Task: find the share of Ti replaced by Sn at which HfTi3O8 (P3m1) has a mean nearest-neighbour distance of 1.845 Å ± 0.004 Å, using MACE-MPA-0 in MACE. Runs can be done only at 0, 33.3, 66.7 and 100 %.

The run at 100 % comes first and returns 1.937 Å. The first run used an end setting of the range and its result was too high, so only settings on one side remain. The next is 33.3 %, which gives 1.854 Å. The value moved toward the target without reaching it. Going further, to 0 %, gives 1.833 Å. Result: no suitable setting. The target 1.845 Å falls between the results of the adjacent settings 0 % and 33.3 %, both outside the tolerance. Best is 33.3 %, with 1.854 Å, and a linear estimate gives about 19 %.